The question here: at what share of Cs replaced by Rb does the formation energy of Cs2LiInCl6 (R-3m) reach -1.702 eV/atom, within 0.002 eV/atom? We answer it with PBEsol calculations in VASP. In this set of calculations, runs are possible at 0, 25, 50, 75 and 100 % and nowhere in between.

At 100 %, the first result is -1.683 eV/atom. We started at the edge of the range and landed too high. From here the search can only go one way, so we try 50 %. This gives -1.703 eV/atom. That is within the tolerance, so the search ends here after two runs.